The target is a bulk modulus of 188.08 GPa, within 4.00 GPa. There are 9 crystals of space group Pa-3 to choose from. Candidates are calculated one by one, using PBE in VASP. Earlier calculations give the formation energy of each candidate. The table lists them.

```
candidate,formation energy (eV/atom)
SnO2,-1.5420
SnS2,-0.1190
GaP,-0.2524
PtP2,-0.7164
PtSb2,-0.4747
PdSe2,-0.2591
PdAs2,-0.3185
FeS2,-0.5096
CoSb2,-0.0212
```

For crystals of space group Pa-3, earlier results link two properties. When the formation energy is higher, the bulk modulus is mostly lower. The search follows this trend.

The first calculation is for PtSb2. It gives a bulk modulus of 105.37 GPa. That is too low. So the next crystal should have a lower formation energy. The choice is SnO2, with a formation energy of -1.5420 eV/atom. It gives 189.81 GPa. This is the crystal we were looking for.